**Search among crystals that contain hafnium for a target bulk modulus**

The question is which of 10 crystals that contain hafnium has a bulk modulus of 40.5 GPa, within 6.0 GPa. The bulk modulus is calculated with MACE-MPA-0+D3(BJ) in MACE, one candidate at a time.

Known values of the formation energy from earlier calculations are listed for all candidates.

```
candidate       structure  formation energy (eV/atom)
ZrHf2TiS8            P2/m                       -1.59
HfTiPb2O6           Fm-3m                       -2.63
HfPtSnS6               Cm                       -0.86
Ba2Zr3HfSn2O12         Cm                       -3.07
Zr3Hf3Ge2O16           C2                       -3.25
HfTiAl4O10           Amm2                       -3.30
ZrHfTi6O16             P1                       -3.31
HfO2               P2_1/c                       -3.80
Sc2HfSiO7              Cm                       -3.50
Hf3PtSe5S3           P3m1                       -1.26
```

For crystals that contain hafnium, earlier results link the formation energy to the bulk modulus. A higher formation energy mostly means a lower bulk modulus. Candidates are chosen accordingly.

First, Ba2Zr3HfSn2O12 is tried. Its bulk modulus is 143.1 GPa. The value lies above the target. So the next candidate should have a higher formation energy. ZrHf2TiS8 is chosen, at -1.59 eV/atom. Its result is 44.8 GPa. This is the crystal looked for. The search concludes.